Aim: find the pressure at which Ba2NbBiO6 (P4/mmm) has a lattice parameter c of 8.534 Å, within 0.007 Å. Method: WC, run in SIESTA. The available settings are 0, 1.5, 3, 4.5 and 6 GPa, and no others.

Starting at 0 GPa, the value comes out at 8.547 Å. The value so far is too high. Since pressure usually shortens the lattice parameters, the next setting is 1.5 GPa, on the side this points to. It gives 8.514 Å. Closest result: 0 GPa, at 8.547 Å. It is still outside the tolerance. The target of 8.534 Å falls between the results for the neighbouring settings 0 GPa and 1.5 GPa, and a straight line between them reaches it at about 0.6 GPa. No setting fits.